## Finding a target formation energy for GeSnS4 (I-4) by varying the share of S replaced by Te

At which share of S replaced by Te does the formation energy of GeSnS4 (I-4) reach -0.272 eV/atom, within 0.020 eV/atom? We answer this with calculations using PET-MAD-S 1.6+D3(BJ) in UPET. Runs are available at 0, 25, 50, 75 and 100 % and at no other settings.

We start at 0 % and get -0.495 eV/atom. The value from the first run, made at the end of the range, is too low. The remaining settings all lie on one side, so 25 % comes next. It yields -0.386 eV/atom. A straight line through the last two runs reaches the target at about 51 %. The nearest available setting is 50 %, which gives -0.283 eV/atom. This lies within the tolerance, so we are done.